## Search for a given density of states near the Fermi level among films that contain niobium

Calculations with LDA in GPAW, done one candidate at a time, are used to find which of 11 films that contain niobium has a density of states near the Fermi level of 0.77 states/eV per atom within 0.02 states/eV per atom.

Each candidate's mean nearest-neighbour distance, taken from earlier calculations, is shown in the following table.

```
candidate       crystal structure                     film  mean nearest-neighbour distance (Å)
NbSi2(001)                 I4/mmm                    4.1 Å                                 2.47
Nb2W7(001)                      –  14 Å, Nb at the surface                                 2.70
Ta2NbC3(10-10)              P-3m1                   10.8 Å                                 2.10
NbMoAs2(100)                 Imm2                    8.3 Å                                 2.51
Ta3Nb2(001)                  C2/m                    5.1 Å                                 2.69
Nb2V3Si10(001)                  –  10 Å, Nb at the surface                                 2.47
TaNbW2O8(010)                Cmmm                    3.5 Å                                 1.94
NbNiSi(110)          half-Heusler                    5.9 Å                                 2.35
Nb2NiW3(100)                    –  10 Å, Ni at the surface                                 2.60
Nb2AsP(100)                  Imm2                    8.4 Å                                 2.46
TaNbSi4(0001)                   –   9 Å, Ta at the surface                                 2.56
```

Earlier results for films that contain niobium show that those with a larger mean nearest-neighbour distance mostly have a higher density of states near the Fermi level. This guides the choice among the candidates. For NbNiSi(110), the first candidate, the calculation gives 0.58 states/eV per atom. The value is below the target. A candidate with a larger mean nearest-neighbour distance, TaNbSi4(0001) at 2.56 Å, gives 0.78 states/eV per atom. With this result, the crystal sought has been found, and the search stops after two runs.